### Adjusting biaxial strain in the (010) plane to obtain a given in-plane stress for Zr2Hf4C3N3 (Cm)

At which biaxial strain in the (010) plane does the in-plane stress of Zr2Hf4C3N3 (Cm) come to −13.90 GPa, within 1.00 GPa? I settle this with PBE calculations in the unnamed plane-wave code. The set of settings I can compute is fixed to -2.4, -1.2, +1.2 and +2.4 %, and no other setting can be checked.

I begin with a run at +2.4 % and obtain 11.50 GPa. So far the value is too high. It is known that more stretching needs more tensile stress. I therefore choose +1.2 % as the next setting and obtain 6.05 GPa. Drawing a straight line through the last two runs puts the target at roughly −3.2 %. I take −2.4 %, the nearest available, and get −13.78 GPa. That meets the target of −13.90 GPa within the tolerance, and the search ends after three runs.